### Effective hole mass among crystals of four elements

We looked for a crystal among 13 crystals of four elements whose effective hole mass is 1.4 mₑ, with a tolerance of 0.1 mₑ. Each candidate was calculated in turn with RPBE in SIESTA 5.4.2. We did not relax the structures in this step. They had already been relaxed with PBE.

We start from the band gaps of the candidates, which were calculated before:

```
candidate    structure  band gap (eV)
HfTi2Sn3O9        P4mm          0.946
Al2In4As3P3       P3m1          0.622
ZrHfPb2O6         P4mm          2.298
Ba3HfTi2O9        P4mm          1.751
La2YTaO7          Cmmm          3.288
Mg2Zn2HgTe5        R3m          0.889
Li4ZrS3O        Cmc2_1          2.635
Ga10SbAsP8          Pm          0.522
La2ScAlO6       P4/mmm          3.028
Cd2HgSeS2         P3m1          0.455
CsSnICl2        P4/mmm          0.485
Sr3Hf2SnO9      P4/mmm          2.671
ScPb2BiO6         Imm2          1.345
```

Among crystals of four elements, earlier results show that a larger effective hole mass is mostly found where the band gap is larger. This guided our choice. The first candidate is Mg2Zn2HgTe5, and its effective hole mass comes out as 0.3 mₑ. This is lower than we want, so we went to Sr3Hf2SnO9, whose band gap of 2.671 eV is larger. We get 1.4 mₑ. Since this is within the tolerance of the target, we can stop here.